This brief seeks the strain along [0001] under uniaxial stress that brings the volume per atom of ZrTa2C3 (P-3m1) to 11.85 Å³ within 0.01 Å³, using optB88-vdW in VASP. The choice of setting is confined to 0, +0.8, +1.6 and +2.4 %.

At 0 %, the first result is 11.80 Å³. The value so far is too low. Since stretching a crystal usually gives it more volume, the next setting is +1.6 %, which gives 11.90 Å³.

A straight line through the last two runs reaches the target at about +0.80 %. The nearest available setting is +0.8 %, which gives 11.85 Å³. That meets the target of 11.85 Å³ within the tolerance, and the search stops after three runs.